The task is to find, among 9 crystals of two elements, a crystal whose density is 18.3 g/cm³, with a tolerance of 0.4 g/cm³. Each candidate is calculated in turn using PBE in the unnamed code.

The candidates, with their known mean atomic mass, are listed in the following table.

| candidate | mean atomic mass (u) |
|---|---|
| Mg2H3 (P6/mmm) | 10 |
| Li2Sb3 (P-3m1) | 76 |
| Si2O (Pmmm) | 24 |
| NaCl (rock salt) | 29 |
| VSi2 (Fddd) | 36 |
| AlRu7 (P-6m2) | 92 |
| Ir3Ru2 (P-3m1) | 156 |
| Nb3Tl (Pm-3n) | 121 |
| TaSi5 (P6/mmm) | 54 |

Earlier results for crystals of two elements show that those with a higher mean atomic mass mostly have a higher density. This guides the choice of the next candidate.

The first candidate is Li2Sb3, whose density comes out as 5.4 g/cm³. As the result lies below the target, the next choice is Ir3Ru2, with a higher mean atomic mass of 156 u. It gives 18.1 g/cm³. This crystal is therefore the one we were looking for, and no further candidates need checking.